The aim of this numerical experiment is to find the strain along [0001] under uniaxial stress at which the maximum zone-centre phonon frequency without LO shift of GaCuO2 (R-3m) reaches 720.63 cm⁻¹, within 2.00 cm⁻¹, using LDA calculations in the unnamed code. Only the settings -0.8, 0, +0.8 and +1.6 % are admissible in the runs, which means that the search proceeds over these values alone.

At +1.6 %, the starting point of the search, the result is 707.33 cm⁻¹.

With the first run placed at the outermost setting and its result below the target, every remaining candidate lies on one side. The next step is 0 %, and it gives 732.28 cm⁻¹.

A straight line through the last two runs reaches the target at about +0.75 %. The nearest available setting is +0.8 %, and there the calculation gives 719.87 cm⁻¹.

This lies within the tolerance around the target of 720.63 cm⁻¹, so the search ends here after three runs.